Calculations with MACE-MPA-0 in MACE are used to locate the pressure at which the density of NaLaTi2O6 (I-42m) equals 5.09 g/cm³ to within 0.01 g/cm³. Runs are available only at 0, 2, 4 and 8 GPa.

Run 1 at 0 GPa: 4.98 g/cm³.

Because pressure raises the density, a value that is too low calls for a move toward 4 GPa. That run gives 5.09 g/cm³.

The search is complete after two runs, since this value is within the tolerance.